# Matching a required minimum direct gap within crystals that contain potassium

Among 10 crystals that contain potassium, the aim is to find one whose minimum direct gap equals 1.04 eV to within 0.10 eV. Candidates are calculated one after another with PBEsol in GPAW.

The table below lists the mean nearest-neighbour distance of every candidate, taken from earlier calculations.

```
candidate,structure,mean nearest-neighbour distance (Å)
K2Ca2BiAs,P4mm,3.1528
K2LiVS4,Fddd,2.4521
KLaZr2O6,I-42m,2.1880
K2SnPbIBr5,Pmmm,3.1120
KYSO,Pmm2,2.3990
KAs4ClO6,P6/mmm,2.0718
K4BeSb2,R-3m,2.9885
K2MgCl2F2,I4/mmm,2.2410
K2SnCl6,Fm-3m,2.6754
K2NaSbCl6,Fm-3m,2.8438
```

Among crystals that contain potassium, a larger mean nearest-neighbour distance mostly goes with a smaller value of minimum direct gap, according to earlier results. The search makes use of this. First, KYSO is calculated, giving a minimum direct gap of 1.59 eV. The result lies above the target. The search therefore moves to K2LiVS4, whose mean nearest-neighbour distance is larger at 2.4521 Å, and obtains 1.47 eV. Too high a value calls for a larger mean nearest-neighbour distance, so K2SnCl6 (2.6754 Å) follows. It gives 2.34 eV. The value for K2SnCl6 departs from the expected trend and moves away from the target. This shows that the mean nearest-neighbour distance is not the sole influence. The search continues. To bring the value down, the next candidate is K4BeSb2, with a larger mean nearest-neighbour distance of 2.9885 Å. Its result is 1.10 eV. This crystal matches the target 1.04 eV, so the search stops here after four runs.